The target is a density of states near the Fermi level of 0.987 states/eV per atom, within 0.030 states/eV per atom, and the candidates are 9 crystals of space group P6_3/mmc that contain tin. Calculations with r2SCAN in VASP are run for one candidate after another. The calculations start from structures that were relaxed earlier with PBE.

The candidates are listed below together with their mean atomic mass, which does not need to be calculated.

\begin{tabular}{lr}
\hline
candidate & mean atomic mass (u) \\
\hline
LiHgSn & 109 \\
TiRuSn & 89 \\
Fe3Sn & 72 \\
Na2InSn & 70 \\
LiAuSn & 108 \\
LiCdSn & 79 \\
Cu3Sn & 77 \\
V3Sn & 68 \\
LiAgSn & 78 \\
\hline
\end{tabular}

For crystals of space group P6_3/mmc that contain tin, earlier results indicate that the density of states near the Fermi level is mostly lower where the mean atomic mass is higher. The search uses this to decide which candidate to try.

Starting with LiCdSn, the calculated density of states near the Fermi level is 0.337 states/eV per atom.

Since the value is too low, a candidate with a lower mean atomic mass is chosen next. This is V3Sn, whose mean atomic mass is 68 u, and its result is 1.142 states/eV per atom.

From the last two points, a straight line predicts a mean atomic mass of roughly 70 u. The nearest remaining crystal is Na2InSn, with 70 u. It yields 0.504 states/eV per atom.

At this point the workflow stops. The rule used to choose candidates, together with the results gathered, places the wanted mean atomic mass between 68 u and 70 u. None of the candidates not yet computed has a value in that interval, so no further run is started. The nearest result was that of V3Sn, 1.142 states/eV per atom.